### Setting share of Ge replaced by Si so that Li2La2Ge3 (Cmcm) has the wanted density

This search concerns Li2La2Ge3 (Cmcm): which share of Ge replaced by Si gives a density of 5.50 g/cm³, within 0.07 g/cm³? Each run is a PET-MAD-S 1.6 calculation in UPET. Only the settings 0, 16.7, 66.7, 83.3 and 100 % are available, so the search is limited to these values.

At 100 %, the first result is 4.23 g/cm³. The value from the first run, made at the extreme setting, is too low. With only one direction left, we take 66.7 % next. The result is 4.67 g/cm³. A straight line through the last two runs reaches the target at about 4 %. The nearest available setting is 0 %, which gives 5.54 g/cm³. This is within the tolerance, so the search ends here.